Finding the pressure that gives Cs2SnPbBr3Cl3 (Pm) a set lattice parameter c

We look for the pressure that brings the lattice parameter c of Cs2SnPbBr3Cl3 (Pm) to 7.589 Å, to within 0.040 Å, with PBE calculations run in VASP 6.6.1. No setting other than 0, 1.5, 3 and 4.5 GPa can be run.

Starting point: 1.5 GPa, giving 7.766 Å. So far the result is too high, and pressure usually shortens the lattice parameters. The search therefore moves to 3 GPa and obtains 7.593 Å. That meets the target 7.589 Å within the tolerance. Search complete after two runs.